Matching a required volume per atom within a set of crystals of space group P3m1

We now seek, among 11 crystals of space group P3m1, a crystal with a volume per atom of 26.8 Å³, allowing 0.6 Å³. The volume per atom is obtained with PET-OMat-S in UPET for one candidate after another. What we know in advance is the mean atomic mass of each candidate, shown in the table below.

| candidate | mean atomic mass (u) |
|---|---|
| MnZnSe2 | 70 |
| In2B2PN3 | 41 |
| Fe3CoPd2 | 73 |
| Al7BN8 | 19 |
| NiPdTeSe | 93 |
| Al4Ni3Cu2Ru | 51 |
| Mg3CdO4 | 31 |
| LaAgSO | 74 |
| Si6Ge5C | 45 |
| Zn2Hg2Te2SeS | 112 |
| Al2GaInN4 | 37 |

Earlier results for crystals of space group P3m1 show that those with a higher mean atomic mass mostly have a larger volume per atom. This guides the choice of the next candidate.

1. The first candidate is Al2GaInN4, whose volume per atom comes out as 12.2 Å³.
2. To bring the value up, we move to a higher mean atomic mass and take NiPdTeSe, at 93 u. The calculation gives 18.7 Å³.
3. Too low. Following the rule of thumb, we choose Zn2Hg2Te2SeS, whose mean atomic mass of 112 u is higher, and find 29.1 Å³.

At this point the search ends without a match. The results so far, together with the rule that guided the search, indicate that the crystal we want should have a mean atomic mass between 93 u and 112 u. None of the untried candidates falls in that range. The closest result came from Zn2Hg2Te2SeS, at 29.1 Å³.